Goal: find the biaxial strain in the (001) plane that brings the band gap of PbTiO3 (P4mm) to 3.397 eV, give or take 0.009 eV. Method: G0W0@PBEsol, code: VASP. Before these calculations, all structures had been relaxed with PBEsol. Calculations can be done at 0, +0.75, +1.5 and +2.25 %, and at no other setting.

Starting point: 0 %, which gives 3.546 eV.

The first run sat at one end of the available range and came out too high, so only settings on one side remain. The next run uses +0.75 % and gives 3.442 eV.

Going further in the same direction, we run at +2.25 % and obtain 3.371 eV.

Fitting a straight line to the last two runs gives an estimate of about +1.70 %. We take +1.5 %, as close as we can get, and obtain 3.401 eV.

This is close enough. The answer is +1.5 %, with 3.401 eV.